### Minimum direct gap of Ga2In2Se3S (single layer) as a function of biaxial strain in its plane

At which biaxial strain in its plane does the minimum direct gap of Ga2In2Se3S (single layer) reach 1.27 eV, within 0.04 eV? Calculations with PBEsol in SIESTA 5.4.2 answer this. All structures had been relaxed with r2SCAN first. That is a different method from the one used here. The choice of setting is limited to 0, +1.2, +2.4 and +4.8 %.

The first run is at 0 %. It gives 1.74 eV. The first value was too high, and it came from an end setting. Only one direction is open. The next run uses +1.2 % and gives 1.50 eV. The last two runs give a straight line. It reaches the target at about +2.3 %. We run at +2.4 %, the nearest setting, and get 1.29 eV. This meets the target 1.27 eV. No further runs are needed.

All runs described above are listed here in order.

| strain (%) | minimum direct gap (eV) |
|---|---|
| 0 | 1.74 |
| 1.2 | 1.50 |
| 2.4 | 1.29 |